We look for a crystal with a longitudinal speed of sound of 5.7 km/s within 0.1 km/s among 12 crystals with the half-Heusler structure. Each candidate gets its own LDA calculation in SIESTA 5.4.2.

The table below lists the known mean atomic mass of each candidate.

```
candidate  mean atomic mass (u)
AlGaAu                    97.89
ZrPtGe                   119.64
LiCdN                     44.45
ScNiP                     44.87
LiAlGe                    35.52
YPtBi                    164.32
TaFeSb                   119.52
YNiBi                    118.86
ZnGaAu                   110.69
TaNiSi                    89.24
TiNiGe                    59.73
VRuSi                     60.03
```

Earlier results for crystals with the half-Heusler structure show that those with a higher mean atomic mass mostly have a lower longitudinal speed of sound. We use this to guide the choice.

A first calculation for ScNiP yields 7.3 km/s.

That is too high, so we take a crystal with a higher mean atomic mass: AlGaAu, with 97.89 u. It gives 4.0 km/s.

A straight line through the last two results places the target at a mean atomic mass of about 70.58 u. Among the remaining candidates, VRuSi comes nearest, with 60.03 u, and gives 6.1 km/s.

We need a higher mean atomic mass and take TaNiSi, with 89.24 u. It returns 5.7 km/s.

This meets the target 5.7 km/s, so this crystal is the one we look for. The search ends after four runs.